A target band gap of 2.070 eV, with a tolerance of 0.009 eV, is set for CsPbBr3 (cubic perovskite). The required share of Br replaced by Cl is located by calculations with r2SCAN+D3(BJ) in VASP 6.6.1. Before these calculations, the structures were relaxed with r2SCAN. Runs are possible only at the following settings: 0, 16.7, 50, 83.3 and 100 %.

At 83.3 %, a value of 2.296 eV is obtained in the first run. A second run at 50 % is needed, because the first value is too high and one run gives no direction. It yields 2.110 eV. As the last step fell short, the search continues in the same direction at 0 %, where 2.044 eV is found. A straight line through the last two runs reaches the target at about 20 %. The nearest available setting, 16.7 %, gives 2.067 eV. The target of 2.070 eV is thereby met within the tolerance. No further runs are needed.

The runs are summarized in the following table in order of execution.

```
share replaced (%)  band gap (eV)
83.3                        2.296
50                          2.110
0                           2.044
16.7                        2.067
```